At which strain along the line at right angles to a shortest lattice vector under uniaxial stress does the minimum direct gap of W2Se3S (single layer) reach 1.63 eV, within 0.01 eV? We answer this with PBEsol calculations in CP2K 2026.2. The available runs cover -0.8, 0, +0.8 and +1.6 % and no other settings.

At 0 %, the first calculation yields 1.69 eV. This is too high, and one run does not show which way to move, so the second run goes to -0.8 %. It gives 1.71 eV. The result moves away from the target, so we reverse the direction and run at +0.8 %, obtaining 1.66 eV. From a linear estimate on the last two points, the target lies at about +1.76 %. The run at the nearest setting, +1.6 %, gives 1.63 eV. This lies within the tolerance of the target, so the search ends here.